### Tuning the band gap of Si (P6_3/mmc): a search over biaxial strain in the (11-20) plane

This entry records a search for the biaxial strain in the (11-20) plane that brings the band gap of Si (P6_3/mmc) to 0.481 eV, with a tolerance of 0.010 eV. Each run uses PBE in FLEUR. The geometries come from an earlier relaxation with PBEsol. The settings open to calculation are limited to 0, +1, +2 and +3 %.

Starting at 0 %, the result is 0.565 eV. With the first result too high at an end of the range, only one side of the settings was left to try. Setting +2 % came next and yielded 0.406 eV. A linear estimate from the last two runs puts the target at roughly +1.1 %. The closest setting available is +1 %, and it gives 0.483 eV. As this is within the tolerance around the target, the search ends.

For reference, the runs are summarised here in the sequence in which they were made.

| strain (%) | band gap (eV) |
|---|---|
| 0 | 0.565 |
| 2 | 0.406 |
| 1 | 0.483 |